To identify which of 15 crystals of space group P2/m reaches a band gap of 1.672 eV within 0.200 eV, the band gap is calculated candidate by candidate with HSE06 as implemented in VASP 6.6.1. The geometries used here had been obtained beforehand by relaxation with PBEsol.

For all candidates the mean atomic mass is available beforehand, as given below.

```
candidate   mean atomic mass (u)
BaCaMg4Bi4                   111
La4H3N3                       60
Mg4ZrSnO8                     31
MnCr3Se4                      66
HfW3O8                        72
YSc2AlN4                      33
Y6ScGaN8                      48
MgPb7S8                      108
BaCaMg4P4                     40
Hf3SiO8                       58
CaY2Te2Se2                    90
BaCaMg4As4                    57
BaCaMg4Sb4                    76
ScInN2                        47
Ti3SiO8                       25
```

In earlier results for crystals of space group P2/m, crystals with a higher mean atomic mass were mostly found to have a smaller band gap, and this was taken into account in choosing the next candidate.

The first candidate is Mg4ZrSnO8, for which a band gap of 5.223 eV is obtained. This result is too high, so a crystal with a higher mean atomic mass is taken next: MgPb7S8, with a mean atomic mass of 108 u. It gives 0.638 eV. A linear estimate from the two most recent results suggests a mean atomic mass of roughly 91 u. The closest candidate left is CaY2Te2Se2, at 90 u, which yields 1.655 eV. This crystal is therefore the one that was sought, and the search was concluded after three runs.